**Finding a target minimum direct gap among crystals of space group C2/m**

Among 9 crystals of space group C2/m, we look for one that reaches a minimum direct gap of 2.2 eV, within 0.2 eV, calculating each candidate with HSE06@PBE in GPAW. Before these calculations, the crystal structures were relaxed with r2SCAN+D3(BJ). The table below lists the mean atomic mass of each candidate, which is already known:

| candidate | mean atomic mass (u) |
|---|---|
| ZrHf2Te2S4 | 92.4 |
| HfPtS4 | 83.6 |
| Cd3Bi2S2Cl8 | 73.5 |
| AlCl3 | 33.3 |
| AsPTe3 | 97.7 |
| ZrHf2Se6 | 102.4 |
| Hg3Bi2S2Cl8 | 91.2 |
| TeCl | 81.5 |
| SiCl3 | 33.6 |

Earlier results for crystals of space group C2/m guide the search. In these crystals, the minimum direct gap is mostly smaller when the mean atomic mass is higher. We begin with Hg3Bi2S2Cl8 and obtain 4.1 eV. This is too high, so the next candidate has a higher mean atomic mass: AsPTe3, with 97.7 u. It gives 0.8 eV. A straight line through the last two results puts the target at a mean atomic mass of about 94.9 u. Among the crystals left, ZrHf2Te2S4 comes nearest with 92.4 u, and it gives 1.6 eV. The results collected so far and the rule behind the search point to a mean atomic mass between 91.2 u and 92.4 u. The untried candidates do not reach into this window, so the search closes without a find. Of the crystals computed, ZrHf2Te2S4 comes closest, with 1.6 eV.